This section describes a search for the strain along [110] under uniaxial stress that brings the band gap of Ga5CuSe8 (P-42m) to 0.336 eV, within a tolerance of 0.007 eV. All runs used LDA in CP2K 2026.2. The setting can take only the values -3.6, -2.4, -1.2 and 0 %, and no other values were available for the calculations.

A first run at 0 % gives 0.409 eV. Because the first run was made at an extreme setting and its value came out too high, the search can move in one direction only. With -1.2 %, the result is 0.378 eV. Fitting a straight line to the last two points gives an estimate of about -2.8 %. The next run is at the nearest available setting, -2.4 %, and gives 0.333 eV. The result falls within the tolerance, which completes the search after three runs.